For Mg3ZnO4 (Pm-3m), the aim was to find the biaxial strain in the (001) plane at which the density reaches 4.497 g/cm³, to within 0.008 g/cm³. The calculations were made with PBEsol in Quantum ESPRESSO. Only the settings -3, -2, -1 and 0 % can be run, and no values in between.

I began at 0 %, which gave 4.439 g/cm³. With the result too low, I relied on the fact that stretching a crystal usually lowers its density. That points towards -2 %, which gave 4.550 g/cm³. The last two runs, joined by a straight line, suggest about -1.0 %. At -1 %, the nearest setting available, the result was 4.495 g/cm³. With this result the target is met within the tolerance, after three runs.